For GaIn5Sb6 (P3m1), the pressure that gives a density of 6.343 g/cm³ within 0.040 g/cm³ is determined with r2SCAN, using VASP 6.6.1. The available settings are limited to 0, 2, 4, 6 and 8 GPa.

The initial calculation is performed at 0 GPa and yields 5.557 g/cm³. Because pressure raises the density, and the value so far is too low, the search was moved to 4 GPa. A value of 5.995 g/cm³ was found.

The last two runs, joined by a straight line, point to about 7.2 GPa. The nearest setting that can be used is 8 GPa, where 6.349 g/cm³ is found. This is within the tolerance, and the search ends after three runs.